The biaxial strain in the (010) plane at which the in-plane stress of Si2GeN4 (Cc) reaches -2.124 GPa, within 0.500 GPa, is sought by calculations with PBE in GPAW. Runs are restricted to -1, -0.5, +0.5 and +1 %.

The initial calculation is performed at -1 % and yields -4.928 GPa. The value obtained so far is too low. Since more stretching needs more tensile stress, -0.5 % was run next, and -2.403 GPa was obtained. The tolerance is met, and the search is concluded after two runs.